**Finding the strain along [001] under uniaxial stress that gives TiSi (Cmmm) the right mean nearest-neighbour distance**

This search looks for the strain along [001] under uniaxial stress that brings the mean nearest-neighbour distance of TiSi (Cmmm) to 2.6099 Å, to within 0.0020 Å, using PBE in CP2K 2026.2. Because runs can only be performed at -3.6, -2.4, -1.2 and 0 %, the question comes down to choosing among these settings.

The search begins at -1.2 %, where the result is 2.6217 Å.

It is known that stretching a crystal usually moves its atoms apart. Since the value found so far is too high, the search shifts accordingly to -2.4 %, where the result is 2.6103 Å.

This is within the tolerance of the target value, so no further runs are needed.